For VNiCu (Imm2), the strain along [001] under uniaxial stress is varied until the volume per atom equals 10.99 Å³ within 0.01 Å³. All runs use LDA in the unnamed plane-wave code. Only the settings -3, -1.5, 0, +1.5 and +3 % can be used for runs.

At +3 %, the first result is 11.13 Å³.

So far the result is too high. It is known that stretching a crystal usually gives it more volume. The next setting was therefore +1.5 %, which gave 11.06 Å³.

A straight line through the two latest results meets the target at about 0.0 %. The setting 0 % is taken as nearest and gives 10.99 Å³.

The target is reached within the tolerance, and the search is stopped.